This section searches for the share of La replaced by Lu at which La2Zr2O7 (Fd-3m) has a mean nearest-neighbour distance of 2.1647 Å, within 0.0020 Å. The runs use SevenNet-l3i5 in SevenNet. No values are stored for settings other than 0, 25, 50, 75 and 100 %.

The search opens with a run at 75 %, which gives 2.1522 Å. The value is below the target. With only one run, the direction is not yet known, so 25 % is tried next and gives 2.1653 Å. This is within the tolerance, so the search ends here. By interpolation, the setting for exactly 2.1647 Å is about 27.3 %.